## Finding a crystal with a given refractive index among crystals of space group Cmcm

The search ran over 15 crystals of space group Cmcm, looking for a refractive index of 1.925 within 0.040. Candidates were calculated one after another with PBE in VASP. From earlier calculations we already had the band gap of each candidate, listed below.

| candidate | band gap (eV) |
|---|---|
| Li4GeS2O2 | 1.916 |
| CaBi2O4 | 1.121 |
| Li4SiO4 | 5.314 |
| TlCl | 2.641 |
| RbAuSe | 1.719 |
| Li4GeO4 | 4.144 |
| LiMgVO4 | 3.339 |
| BiAsO4 | 1.920 |
| K2AgSb | 1.178 |
| NaMgVO4 | 3.506 |
| MgHfO3 | 3.038 |
| NaHO | 2.849 |
| NbAsO4 | 1.421 |
| KTaO3 | 4.088 |
| Li4GeS4 | 2.058 |

Among crystals of space group Cmcm, earlier results showed a larger band gap mostly going with a lower refractive index, and that guided which candidate we picked. Our first calculation was for Li4SiO4 and gave a refractive index of 1.655. It was too low, so we went for a crystal with a smaller band gap. That was Li4GeO4, at 4.144 eV, and it came out at 1.721. The value was too low. Next came NaMgVO4, a crystal with a smaller band gap (3.506 eV), and it gave 1.835. Going by a straight line through the two latest results, we wanted a band gap near 3.002 eV. That pointed to MgHfO3, with 3.038 eV, which gave 2.068. From the last two results, a straight line gave about 3.325 eV as the band gap to aim for. Among the remaining crystals LiMgVO4 was closest, at 3.339 eV, and it gave 1.888. That matched the target of 1.925, and the search ended after five runs.